**Determination of the pressure at which AgW (CsCl type) attains a target volume per atom**

Calculations with MACE-MPA-0 in MACE 0.3.16 were used to establish the pressure at which AgW (CsCl type) attained a volume per atom of 16.540 Å³, with a tolerance of 0.030 Å³. The grid of settings comprised 0, 2, 4 and 8 GPa only.

Starting at 0 GPa, we obtained 16.726 Å³.
The value obtained so far was too high. Since pressure lowers the volume per atom, the next run used 4 GPa, which gave 16.365 Å³.
According to a linear estimate based on the last two runs, the target lay at about 2.1 GPa. The next run was therefore made at 2 GPa, giving 16.540 Å³.
This was within the tolerance, and the search ended.